Here the candidates are 14 crystals that contain sulfur, and the target is an effective hole mass of 0.49 mₑ within 0.04 mₑ. We compute it with WC in SIESTA for one crystal at a time. The crystal structures had been relaxed with r2SCAN before these calculations.

Earlier calculations give the band gap of each candidate, as listed in the table below.

\begin{tabular}{lr}
\hline
candidate & band gap (eV) \\
\hline
Lu4Cu4Se7S (Imm2) & 1.3 \\
Ag2S (Pn-3m) & 1.7 \\
MgZn2CdS4 (Amm2) & 1.9 \\
BaAg2SnS4 (I222) & 0.5 \\
Zn3HgS4 (P3m1) & 0.8 \\
Li2S (Pn-3m) & 2.8 \\
Sc4Cu4Se7S (Imm2) & 1.2 \\
Mg4PbSe2S3 (I4mm) & 1.0 \\
Zn6Te3Se2S (P3m1) & 0.6 \\
ZnIn4P4S (R3m) & 0.6 \\
Al4Cu4Se7S (Imm2) & 0.9 \\
Cu2S (Pn-3m) & 1.5 \\
Cd4TeSe2S (Pmm2) & 0.3 \\
Cd6TeS5 (C2) & 0.8 \\
\hline
\end{tabular}

For crystals that contain sulfur, earlier results suggest a simple rule: a larger band gap usually means a larger effective hole mass. We let this rule steer the search.

We start with Zn6Te3Se2S and obtain 0.25 mₑ. The result is below target, so Zn3HgS4, with a larger band gap of 0.8 eV, is next. It gives 0.49 mₑ. The search ends here, since this is the crystal we wanted.